### Strain along [010] under uniaxial stress needed for a given band gap in Ge3SnSe4 (Pm)

At what strain along [010] under uniaxial stress is the band gap of Ge3SnSe4 (Pm) equal to 0.470 eV, within 0.007 eV? LDA calculations in GPAW 26.7.0 with local orbitals give the answer. Atomic positions and cells were first relaxed with rev-vdW-DF2. The search is limited to -3.6, -2.4, -1.2 and 0 %, as runs at other settings are not possible.

At 0 % the result is 0.549 eV.

Starting at the extreme setting left a value that is too high. Every remaining setting lies on one side. The next run uses -1.2 % and gives 0.524 eV.

A straight line through the last two runs reaches the target at about -3.8 %. The nearest available setting is -3.6 %, which gives 0.412 eV.

By a straight line through the last two points, the target lies at about -2.4 %. -2.4 % is the nearest setting and gives 0.469 eV.

This meets the target of 0.470 eV within the tolerance, and the search ends after four runs.